The pressure at which the lattice parameter c of Zr (hcp) reaches 5.0738 Å, within 0.0030 Å, is sought by calculations with PBEsol in the unnamed code. Calculations are available for 0, 2, 4 and 6 GPa only.

At 0 GPa, the first run yields 5.1182 Å.

It is known that pressure usually shortens the lattice parameters. As the current value is too high, 4 GPa is run next and gives 5.0728 Å.

With this, the tolerance is satisfied. In total, two runs were made.

For exactly 5.0738 Å, interpolation between the runs suggests a setting of about 3.91 GPa.